## Finding the thickness of a hydrogen-capped film with (001) faces that gives Si (diamond) a chosen electron affinity

The electron affinity of Si (diamond) is to reach 3.55 eV within 0.03 eV. The thickness of a hydrogen-capped film with (001) faces needed is found by calculations with PBE in GPAW 26.7.0. Before these calculations, all structures were relaxed with PBEsol. Only the settings 4.1, 8.2, 12.2 and 16.3 Å are available for runs.

The first run, at 16.3 Å, gives 3.84 eV.

The first run used the extreme setting, and its value was too high, so only settings on one side remain. Next is 8.2 Å, giving 3.54 eV. That matches 3.55 eV within tolerance, and the search stops here, after two runs.